For GeSe (R3m), which thickness of a film with (11-20) faces brings the mean nearest-neighbour distance to 2.5718 Å, give or take 0.0007 Å? We find out by running PBEsol in GPAW. Only the settings 3.9, 7.8, 11.7 and 15.7 Å can actually be computed here.

We start at 15.7 Å and get 2.5854 Å. We started at the edge of the range and landed too high. From here the search can only go one way, so we try 7.8 Å. This gives 2.5716 Å. This lands close enough to 2.5718 Å, and we stop.